# The biaxial strain in the (001) plane required for a set mean nearest-neighbour distance in Mn3SeS2 (I-4m2)

The task is to determine the biaxial strain in the (001) plane that brings the mean nearest-neighbour distance of Mn3SeS2 (I-4m2) to 2.455 Å, allowing a deviation of 0.001 Å. Each run is a PET-OMat-S calculation in UPET. Consider only -3.6, -2.4, -1.2 and 0 %, since runs at any other setting are not possible here.

The run at 0 % returns 2.469 Å. With the value too high, the next setting is chosen on the side indicated by the fact that stretching a crystal usually moves its atoms apart. This is -2.4 %, and the result is 2.456 Å. The result is within the tolerance of the target value, so no further run is needed. The search took two runs.